## Search among crystals that contain cadmium for a prescribed band gap

Target: a band gap of 3.56 eV within 0.10 eV, among 12 crystals that contain cadmium. Each candidate was calculated individually with LDA using GPAW 26.7.0. All crystal structures were relaxed beforehand with PBEsol.

The mean atomic mass of each candidate, known beforehand, is listed below.

\begin{tabular}{lr}
\hline
candidate & mean atomic mass (u) \\
\hline
Mg2ZnCdTe4 (Pm) & 92 \\
CdO (rock salt) & 64 \\
HfCdSi2O7 (C2) & 42 \\
Cd2SeS (P-4m2) & 84 \\
Cd5HgSeS5 (P3m1) & 83 \\
Mg3Zn2CdO6 (Cm) & 34 \\
MgZn2CdTe4 (Pm) & 97 \\
CdSnO3 (R32) & 56 \\
Na2Cd3Se2S2 (Cmm2) & 67 \\
CsCdAs3O6 (R3) & 51 \\
CdNiPb8 (C222) & 183 \\
MgCd5Te3Se3 (P3m1) & 101 \\
\hline
\end{tabular}

Among crystals that contain cadmium, a higher mean atomic mass has mostly gone with a smaller band gap in earlier results, and the selection was made accordingly.

For Cd2SeS, the first candidate, the calculated band gap is 0.57 eV. The value lies below the target. HfCdSi2O7, whose mean atomic mass is lower at 42 u, was calculated next and gives 3.58 eV. This crystal is the one sought, and the search ends after two runs.